Sought is a crystal among 13 crystals of space group P3m1 that contain nitrogen whose density is 6.744 g/cm³ (within 0.300 g/cm³). Candidates are calculated one after the other with r2SCAN+rVV10, using VASP.

Known values of mean atomic mass for all candidates are given in the following table.

```json
[
  {"candidate": "ScGaN2", "mean atomic mass (u)": 35.7},
  {"candidate": "Al3In3PN5", "mean atomic mass (u)": 43.9},
  {"candidate": "Al3B3P2N4", "mean atomic mass (u)": 19.3},
  {"candidate": "GaBAsN", "mean atomic mass (u)": 42.4},
  {"candidate": "Hf2TiC2N", "mean atomic mass (u)": 73.8},
  {"candidate": "HfMo5CN5", "mean atomic mass (u)": 61.7},
  {"candidate": "InSbAsN", "mean atomic mass (u)": 81.4},
  {"candidate": "Al2GaP2N", "mean atomic mass (u)": 33.3},
  {"candidate": "Al4Ga2Sb3N3", "mean atomic mass (u)": 54.6},
  {"candidate": "AlB5P2N4", "mean atomic mass (u)": 16.6},
  {"candidate": "Ga3Sb2As3N4", "mean atomic mass (u)": 61.1},
  {"candidate": "ScInN2", "mean atomic mass (u)": 46.9},
  {"candidate": "Al2GaAs2N", "mean atomic mass (u)": 47.9}
]
```

Among crystals of space group P3m1 that contain nitrogen, a higher mean atomic mass has mostly been found together with a higher density in earlier results. The choice of the next candidate was guided by this.

The first candidate is GaBAsN, for which 4.999 g/cm³ is obtained. The result is below the target. Al4Ga2Sb3N3, whose mean atomic mass is higher (54.6 u), is calculated next, and 5.162 g/cm³ is obtained. The value lies below the target, and a candidate with a higher mean atomic mass is taken: HfMo5CN5 (61.7 u), which gives 9.941 g/cm³. Fitting a straight line to the last two results gives a mean atomic mass of about 57.0 u. So Ga3Sb2As3N4 is next, at 61.1 u. Its result is 5.901 g/cm³. Search outcome: no match. According to the guiding rule and the values computed so far, the wanted crystal should have a mean atomic mass in the range 61.1 u to 61.7 u. No candidate left untested falls within this range. The closest value, 5.901 g/cm³, was given by Ga3Sb2As3N4.